Finding the share of P replaced by As that gives B2PN (P3m1) a chosen lattice parameter a

Here the lattice parameter a of B2PN (P3m1) should come out at 2.968 Å, within 0.006 Å. The unknown is the share of P replaced by As. We search for it with PET-OMat-S runs in UPET. Runs are only possible at 0, 33.3, 66.7 and 100 %.

To begin, we take 0 %. This yields 2.888 Å.

The first setting was the outermost one available. Its value was too low. So the remaining choices all lie on one side. We try 66.7 % next and obtain 2.965 Å.

That is close enough to 2.968 Å. The search stops after two runs.